### A search over crystals of space group C2/m for a target density of states near the Fermi level

The search runs over 9 crystals of space group C2/m. The target density of states near the Fermi level is 0.549 states/eV per atom, within 0.010 states/eV per atom. One candidate at a time gets an LDA calculation in GPAW 26.7.0. Before these calculations, the crystal structures had been relaxed. The method for that was r2SCAN.

The mean atomic mass is available for all candidates. Here are the values:

| candidate | mean atomic mass (u) |
|---|---|
| Hf2NbWC4 | 85 |
| Hf2TaWC4 | 96 |
| Hf2VWC4 | 80 |
| Hf2TiWC4 | 80 |
| TaNbRe2 | 162 |
| HfNbRe2 | 161 |
| TiRuBi2O6 | 66 |
| Al4CuRu | 45 |
| MoP2 | 53 |

Here is a rule of thumb for crystals of space group C2/m. When the mean atomic mass is higher, the density of states near the Fermi level is mostly higher, too. Earlier results support this, and we use it to choose.

We calculate Al4CuRu first and get 0.224 states/eV per atom. The result is too low, so the next mean atomic mass should be higher. HfNbRe2 has 161 u. It gives 0.551 states/eV per atom. That result falls inside the tolerance. The search ends here with this crystal, after two runs.